## Selecting from crystals that contain silicon by band gap

Which of 13 crystals that contain silicon has a band gap of 5.80 eV, within 0.20 eV? The band gap is calculated with G0W0@PBE in VASP, one candidate at a time. Geometries come from an earlier relaxation with PBEsol.

For guidance, the known mean atomic mass of each candidate appears in the following table.

```
candidate  structure  mean atomic mass (u)
TiSiO4          Cmmm                  23.3
TiSiSn2O8      I-4m2                  36.8
Si2Ge           C2/m                  42.9
Si2GeSnO8        P-1                  31.3
Al2SiGeO7         Cm                  24.2
SiGeO4         I-4m2                  27.5
MgSiO3           R32                  20.1
Si3SnO8         C2/m                  27.6
Si3SnO8         P2/m                  27.6
SiGeS4           I-4                  38.2
Zr3SiO8         R-3m                  35.8
SiO2           Fd-3m                  20.0
Si2GeSnO8       Cmm2                  31.3
```

Guiding the choice is a trend from earlier results for crystals that contain silicon: those with a higher mean atomic mass mostly have a smaller band gap.

The first candidate is MgSiO3, and its band gap comes out as 7.87 eV. Too high. Turning to a higher mean atomic mass, the next candidate is SiGeO4 (27.5 u), which gives 5.84 eV. This crystal is the one sought, matching 5.80 eV. The search ends after two runs.